## Adjustment of biaxial strain in the (0001) plane to reach the required lattice thermal conductivity at 300 K of NaCoO2 (R-3m)

For NaCoO2 (R-3m), the biaxial strain in the (0001) plane is varied until the lattice thermal conductivity at 300 K equals 32.3 W/(m K) within 0.5 W/(m K). Each run is a PBEsol calculation in VASP 6.6.1. Calculations can be carried out for -2, -1, 0, +1 and +2 % only, and at no other setting.

Starting at 0 %, the calculation gives 35.2 W/(m K). The result is above the target. A second run at +2 % is needed to see which way to go, and it gives 29.7 W/(m K). By a linear estimate, the target lies at about +1.1 %. Running at the nearest available setting, +1 %, gives 32.6 W/(m K). This is within tolerance of the target, and the search ends.